The target is a net spin moment per atom of 1.04 μB, within 0.06 μB. The candidates are 10 films that contain iron. Each is calculated in turn with r2SCAN in VASP 6.6.1. A separate relaxation with PBEsol gave the crystal structures.

The table gives the density of states near the Fermi level for each candidate. These values come from earlier calculations.

<table>
<tr><th>candidate</th><th>crystal structure</th><th>film</th><th>DOS within 0.2 eV of the Fermi level (states/eV per atom)</th></tr>
<tr><td>MgFeRh2(110)</td><td>–</td><td>8 Å, Mg at the surface</td><td>0.42</td></tr>
<tr><td>FeNiB2(010)</td><td>Pmc2_1</td><td>11.7 Å</td><td>0.39</td></tr>
<tr><td>FeNi2Pd2Pt(100)</td><td>C2</td><td>4.3 Å</td><td>0.80</td></tr>
<tr><td>Fe5Ge3Pb2(10-10)</td><td>–</td><td>7 Å, Pb at the surface</td><td>0.64</td></tr>
<tr><td>MnFe2NiPt2(110)</td><td>P4/mmm</td><td>7.6 Å</td><td>0.69</td></tr>
<tr><td>FeCoPt(100)</td><td>Imm2</td><td>3.9 Å</td><td>0.96</td></tr>
<tr><td>ZrFe2Si2(100)</td><td>I4/mmm</td><td>3.8 Å</td><td>0.58</td></tr>
<tr><td>FeNi(100)</td><td>P4/nmm</td><td>4.9 Å</td><td>0.95</td></tr>
<tr><td>Fe7Ru2(111)</td><td>–</td><td>7 Å, Ru at the surface</td><td>0.96</td></tr>
<tr><td>FeRh(110)</td><td>CsCl type</td><td>12.6 Å</td><td>0.60</td></tr>
</table>

The choice rests on earlier results for films that contain iron. There, a higher density of states near the Fermi level mostly comes with a larger net spin moment per atom.

FeCoPt(100) is calculated first. Its net spin moment per atom is 1.89 μB. This is too high. So a crystal with a lower density of states near the Fermi level comes next. That is MnFe2NiPt2(110), with a density of states near the Fermi level of 0.69 states/eV per atom. It gives 1.99 μB. MnFe2NiPt2(110) did not behave as expected. Its value moved away from the target. The density of states near the Fermi level alone does not decide the result. We continue. A lower density of states near the Fermi level is sought because the last value is too high. The candidate FeNiB2(010) (0.39 states/eV per atom) is taken and gives 0.37 μB. Too low. The next candidate needs a higher density of states near the Fermi level. We take ZrFe2Si2(100), at 0.58 states/eV per atom. The result is 0.72 μB. The value falls short of the target. We pick a higher density of states near the Fermi level. Fe5Ge3Pb2(10-10) has 0.64 states/eV per atom and yields 1.06 μB. This crystal is the one we were looking for. The search ends.